What we want is the share of Zn replaced by Mg at which ZnO (rock salt) has a band gap of 2.10 eV, give or take 0.09 eV. To find it, we run optB88-vdW calculations in VASP 6.6.1. For the structures, we used ones already relaxed with PBEsol, a separate method from the one used here. Our options for the calculation are 0, 12.5, 62.5, 75 and 100 %. Any answer has to be one of these.

The first run, at 0 %, gives 1.05 eV. Look at where we started: an end of the range, and the value was already too low. Only one direction is left, so we go to 12.5 %, which gives 1.24 eV. The last step helped, but only partly, so we push on to 62.5 % and get 2.16 eV. So we are within the tolerance of the target and can stop here. To get exactly 2.10 eV, interpolation between the runs suggests about 59.2 %.